At which biaxial strain in the (11-20) plane does the mean nearest-neighbour distance of LaCuO2 (R-3m) come to 1.931 Å, within 0.003 Å? To answer this, HSE06 calculations are run in the unnamed code at several settings. Calculations are possible at -3, -1.5, 0, +1.5 and +3 %. Settings in between these values are not covered.

At 0 %, the first calculation gives 1.967 Å. The current result is too high. Since stretching a crystal usually moves its atoms apart, the next setting is chosen on the side that corrects this, which is −3 %. It gives 1.930 Å.

With this result inside the tolerance, the workflow stops, having used two runs in total. Interpolating the results gives about −2.92 % as the setting where exactly 1.931 Å would be reached.